Protocol: the biaxial strain in the (0001) plane needed for a target minimum direct gap of Li6TeO6 (R-3)

Aim: the biaxial strain in the (0001) plane that brings the minimum direct gap of Li6TeO6 (R-3) to 3.176 eV, within 0.010 eV. Method: PBE in ABINIT 10.8.3. My calculations are restricted to the settings 0, +1.2, +2.4 and +3.6 %, so I cannot evaluate any value in between.

The first run, at 0 %, gives 3.246 eV. Because the starting setting was already at the edge of the range and its result was too high, the search can only move in one direction. I take +2.4 % and obtain 3.116 eV. From a straight line through the last two results, I expect the target near +1.3 %. At +1.2 %, the nearest setting I can use, the result is 3.182 eV. This is within the tolerance, so I stop here.